We search for the share of Te replaced by Se that brings the formation energy of BiSbTe3 (R3m) to -0.28 eV/atom. The tolerance is 0.01 eV/atom. All runs use LDA in CP2K. Runs are possible only at 0, 33.3, 66.7 and 100 %.

The search begins with a run at 66.7 %, which gives -0.25 eV/atom. This lies above the target. A second run at 0 % should show which way to go. It yields -0.16 eV/atom. By a linear estimate, the target lies at about 89 %. The next run is at 100 %, the nearest available setting. It yields -0.28 eV/atom. The result lies within the tolerance. No further runs are needed.